Which of 14 crystals that contain magnesium reaches a minimum direct gap of 0.8 eV, within 0.1 eV? To answer this, I computed the minimum direct gap of one candidate at a time with PBE+D3(BJ) in SIESTA.

Table 1 lists the formation energy of each candidate, taken from earlier calculations.

```
candidate	structure	formation energy (eV/atom)
MgTe	zinc blende	-0.798
MgZnS10	C2/m	-0.225
Mg4CdSe5	R3m	-1.111
MgSiAs2	Pna2_1	-0.266
Mg3Zn2S5	Immm	-1.351
MgZn6O7	Imm2	-1.629
Mg2BiCl	R3m	-0.627
MgZn3Te2S2	P3m1	-0.675
Mg3Zn2O5	Immm	-2.437
K2Mg2BiSb	P4mm	-0.578
Rb2Mg2BiSb	P4mm	-0.582
MgHgS10	C2/m	-0.182
Mg6Te4SeS	C222	-0.964
Mg3GeO4	Cmmm	-2.285
```

Among crystals that contain magnesium, a higher formation energy has in earlier calculations mostly gone together with a smaller minimum direct gap, and I relied on this to choose the next candidate.

The search opened with Mg6Te4SeS, which yielded 2.3 eV. Since the result is above the target, the next candidate was MgHgS10, with a higher formation energy of -0.182 eV/atom. This gave 0.3 eV. A linear estimate from the last two results places the target near a formation energy of -0.378 eV/atom. The nearest remaining candidate is MgSiAs2, with -0.266 eV/atom, which gave 1.7 eV. The result lies above the target, which calls for a higher formation energy. I took MgZnS10, at -0.225 eV/atom, and its calculation gave 0.8 eV. With this result inside the tolerance, I identified this crystal as the one sought.